## The ionisation energy of films that contain carbon: a screening for a specified value

Calculations with PBEsol in VASP are used to find which of 11 films that contain carbon has an ionisation energy of 5.2 eV to within 0.2 eV, treating one candidate at a time.

Values of the mean nearest-neighbour distance from earlier calculations are available for all candidates and are collected below.

```json
[
  {"candidate": "VInC2(11-20)", "crystal structure": "R3m", "film": "8.5 Å", "mean nearest-neighbour distance (Å)": 1.922},
  {"candidate": "CO2(001)", "crystal structure": "P4_12_12", "film": "5.6 Å", "mean nearest-neighbour distance (Å)": 1.311},
  {"candidate": "InB3P4C8(110)", "crystal structure": "–", "film": "11 Å, In at the surface", "mean nearest-neighbour distance (Å)": 1.695},
  {"candidate": "Y2MgC2(11-20)", "crystal structure": "P-6m2", "film": "7.5 Å", "mean nearest-neighbour distance (Å)": 2.241},
  {"candidate": "Rb4PdPtC4(11-20)", "crystal structure": "P-3m1", "film": "10.7 Å", "mean nearest-neighbour distance (Å)": 2.076},
  {"candidate": "B2CS(11-20)", "crystal structure": "R3m", "film": "7.2 Å", "mean nearest-neighbour distance (Å)": 1.637},
  {"candidate": "CdSiCS(11-20)", "crystal structure": "P3m1", "film": "10.0 Å", "mean nearest-neighbour distance (Å)": 2.035},
  {"candidate": "SiCO4(110)", "crystal structure": "C222_1", "film": "4.4 Å", "mean nearest-neighbour distance (Å)": 1.434},
  {"candidate": "Si3C(11-20)", "crystal structure": "P3m1", "film": "6.7 Å", "mean nearest-neighbour distance (Å)": 1.974},
  {"candidate": "Si2GeSnC2(11-20)", "crystal structure": "P3m1", "film": "5.2 Å", "mean nearest-neighbour distance (Å)": 1.969},
  {"candidate": "CaCd2C3N6(010)", "crystal structure": "C2/m", "film": "5.3 Å", "mean nearest-neighbour distance (Å)": 1.479}
]
```

In earlier results for films that contain carbon, the mean nearest-neighbour distances and ionisation energies mostly move in opposite directions: a larger mean nearest-neighbour distance goes with a lower ionisation energy. The search draws on this. The first crystal taken up is Rb4PdPtC4(11-20), and its ionisation energy is found to be 2.3 eV. The result lies below the target. Moving to a smaller mean nearest-neighbour distance, the next candidate is B2CS(11-20) (1.637 Å), which gives 4.8 eV. A linear estimate through the last two points indicates a mean nearest-neighbour distance of about 1.567 Å for the target. The remaining candidate nearest to this is CaCd2C3N6(010), at 1.479 Å, which gives 5.3 eV. With this result inside the tolerance, the search identifies this crystal as the one sought.